Here I look among 9 crystals that contain thorium for one with a minimum optical phonon frequency of 60 cm⁻¹ within 1 cm⁻¹, calculating each candidate in turn with r2SCAN in VASP.

Here is the bulk modulus of each candidate as known from earlier calculations.

```
candidate   structure  bulk modulus (GPa)
ThSbS          P4/nmm                  89
ThRu2Ge2       I4/mmm                 164
ThSbSe         P4/nmm                  84
ThAl             Cmcm                  73
ThRh3      Cu3Au type                 185
ThPb3      Cu3Au type                  64
ThSbTe         P4/nmm                  73
ThSn3      Cu3Au type                  74
ThPt3      Cu3Au type                 190
```

Among crystals that contain thorium, a higher bulk modulus has mostly gone with a higher minimum optical phonon frequency in earlier results, and this guides my choice.

I start with ThSbTe, whose minimum optical phonon frequency comes out as 55 cm⁻¹. Since that falls short, I pick ThSbS, with the higher bulk modulus of 89 GPa. Its result is 60 cm⁻¹. The result for ThSbS, 60 cm⁻¹, reaches the target of 60 cm⁻¹ after two runs in total.